Task: find the shear strain between [001] and [100] at which the mean nearest-neighbour distance of TiO2 (rutile) reaches 1.9469 Å, within 0.0008 Å. Each run calculates the mean nearest-neighbour distance with r2SCAN in VASP. Runs are possible only at 0, +1.5, +3 and +4.5 %.

At 0 %, the first calculation gives 1.9526 Å. The first run used an end of the available range and gave a value above the target. Only settings on one side remain, so +1.5 % is run next. It gives 1.9474 Å. This is within the tolerance, so the search ends.